The task is to find, among 10 crystals that contain fluorine, one with a mean nearest-neighbour distance within 0.030 Å of 2.153 Å. Each candidate requires a separate LDA calculation in Quantum ESPRESSO 7.5. Known mean atomic mass of the candidates:

| candidate | structure | mean atomic mass (u) |
|---|---|---|
| SnClF | P6_3/mmc | 57.72 |
| BaHF | half-Heusler | 52.45 |
| LiBr2F | P4/mmm | 46.44 |
| LiBrF | I4/mmm | 35.28 |
| RbMnF3 | cubic perovskite | 39.48 |
| Sr2ClF3 | Pn-3m | 44.61 |
| VOF | R-3 | 28.65 |
| H4NF | P6_3mc | 6.17 |
| PbClF | P4/nmm | 87.22 |
| BaCdF4 | P4/mmm | 54.29 |

For crystals that contain fluorine, earlier results indicate that the mean nearest-neighbour distance is mostly larger where the mean atomic mass is higher. The search uses this as a guide.

Calculation begins with Sr2ClF3, which gives 2.621 Å.

The value is above the target, which calls for a lower mean atomic mass. VOF, at 28.65 u, gives 1.939 Å.

From a straight line through the two latest results, the mean atomic mass sought is about 33.66 u, so LiBrF, whose mean atomic mass of 35.28 u is nearest among those remaining, is calculated next. It gives 1.971 Å.

The value is below the target, which calls for a higher mean atomic mass. RbMnF3, at 39.48 u, gives 2.231 Å.

The search ends without a result. From the results so far and the rule that guided the search, the wanted crystal should have a mean atomic mass between 35.28 u and 39.48 u. No untried candidate lies in this range. The closest result is that of RbMnF3, 2.231 Å.